Which of 10 crystals that contain zinc has a band gap of 0.71 eV, within 0.05 eV? Candidates are calculated one by one with WC in FLEUR. Structures were relaxed beforehand with r2SCAN. The table lists the known mean atomic mass of each candidate.

| candidate | structure | mean atomic mass (u) |
|---|---|---|
| Zn5SeS4 | I-4m2 | 53.4 |
| ZnCu2PbS4 | I-4 | 66.0 |
| MgZn2O3 | P3m1 | 33.8 |
| ZnAl | Fd-3m | 46.2 |
| ZnPbS2 | P4/mmm | 84.2 |
| Zn2TeS | R3m | 72.6 |
| SrZn2N2 | P-3m1 | 49.3 |
| Zn3Ag5 | Amm2 | 91.9 |
| ZnHgTeSe | P3m1 | 118.1 |
| SrZn2P2 | P-3m1 | 56.1 |

The choice follows a trend seen before in crystals that contain zinc. A higher mean atomic mass there mostly means a smaller band gap.

ZnPbS2 is run first and gives 0.00 eV.

Result too low. Next candidate Zn5SeS4, mean atomic mass 53.4 u, lower than before. Result 1.72 eV.

From a linear estimate, the target lies at a mean atomic mass of about 71.5 u. Zn2TeS has 72.6 u and yields 0.23 eV.

Line through the last two results: mean atomic mass ≈ 66.4 u. Nearest candidate left is ZnCu2PbS4 at 66.0 u. It gives 0.00 eV.

The result for ZnCu2PbS4 moved away from the target, against the rule of thumb. Mean atomic mass is not all that counts. Result too low. Next candidate SrZn2P2, mean atomic mass 56.1 u, lower than before. Result 0.74 eV.

This crystal meets the target within tolerance. The search stops here.